Target minimum direct gap for Ga2AsP (P-4m2): search over biaxial strain in the (001) plane

The aim is to find the biaxial strain in the (001) plane at which the minimum direct gap of Ga2AsP (P-4m2) reaches 2.11 eV, within 0.03 eV. This is determined by calculations with PBE0@PBE in GPAW. Prior to these calculations, the structures were relaxed with PBE. Runs can be performed at 0, +1, +2 and +3 %, and at no other setting.

Starting at 0 %, the calculation returns 2.26 eV.

The first run used the extreme setting at one end of the available range, and its value was already too high. Only settings on one side of it could therefore bring the value down, and the next run used +2 %, which gave 1.91 eV.

The linear estimate from the last two runs is about +0.9 %. The run is made at +1 %, the nearest available setting, and gives 2.09 eV.

This is within the tolerance, and the search was stopped after three runs.